Si2SnO6 (C2): biaxial strain in the (010) plane needed for a given minimum direct gap

At which biaxial strain in the (010) plane does Si2SnO6 (C2) have a minimum direct gap of 5.429 eV? Tolerance 0.009 eV. Runs use mBJ in VASP 6.6.1. Geometry came from an earlier relaxation with PBE, not with the method used here. We can compute at -2.4, -1.2, 0, +1.2 and +2.4 % and at no other settings.

Started at 0 %. Result: 5.476 eV. Too high. One run does not show which way to go. Second run at +1.2 %: 5.424 eV. This is within the tolerance of the target. The search ends.